Screening crystals of space group P-42m for a given maximum zone-centre phonon frequency without LO shift

This section looks for a maximum zone-centre phonon frequency without LO shift of 710.50 cm⁻¹, within 20.00 cm⁻¹, among 13 crystals of space group P-42m. We compute the maximum zone-centre phonon frequency without LO shift of each candidate separately, with PBE in VASP.

The table below gives the volume per atom of every candidate. These values come from earlier calculations.

```
candidate   volume per atom (Å³)
ScAlGa2N4                  12.19
B4SbAs2P                   14.41
Si14GeSn                   21.42
Zr2HfTiS8                  20.17
Ga4SbAsP2                  23.68
ScAl2InN4                  12.81
Zr2HfTiSe8                 23.60
AlGaIn2Sb4                 33.23
Ga4Sb2AsP                  25.98
Si6SnC                     18.99
CaLi2I4                    41.65
Zr2HfTiO8                  11.03
Al4SbAs2P                  24.38
```

Earlier work on crystals of space group P-42m shows a trend. A larger volume per atom mostly comes with a lower maximum zone-centre phonon frequency without LO shift. The next candidate is chosen with this in mind. The search begins with Si6SnC, which gives a maximum zone-centre phonon frequency without LO shift of 550.58 cm⁻¹. This lies below the target. We therefore try Zr2HfTiO8, whose volume per atom is smaller, at 11.03 Å³. Its result is 714.58 cm⁻¹. The crystal matches the target within the tolerance. The search ends.